Using PBEsol in Quantum ESPRESSO 7.5, we look for the strain along [0001] under uniaxial stress at which CdSnSb2 (P3m1) reaches a mean nearest-neighbour distance of 2.792 Å, allowing 0.001 Å either way. Only a fixed set of settings is available for runs, namely 0, +1, +2 and +3 %.

Starting at 0 %, we get 2.780 Å. So far the result is too low. The physics helps here: stretching a crystal usually moves its atoms apart. Following that, we go to +1 %, which gives 2.786 Å.

The last two runs, joined by a straight line, point to about +2.0 %. So we take +2 %, the closest available setting, which gives 2.791 Å. This is close enough to the target of 2.792 Å, which ends the search after three runs.